Sought: the biaxial strain in the (001) plane that brings the strain normal to the plane of SrNb2PbO6 (P4/mmm) to 1.8 %, within 0.2 %. Each run uses PBE in VASP 6.6.1. Runs are restricted to -2.4, -1.2, +1.2 and +2.4 %, and the search is confined to these settings.

A first run at +2.4 % yields -1.5 %. It is known that a crystal that is stretched in a plane usually gets thinner across it. Because the current value is too low, the next run used +1.2 % and obtained -0.8 %.

A straight line through the last two runs reaches the target at about -3.3 %. The nearest available setting, -2.4 %, gives 1.7 %. That result is within the tolerance, and the search stops after three runs.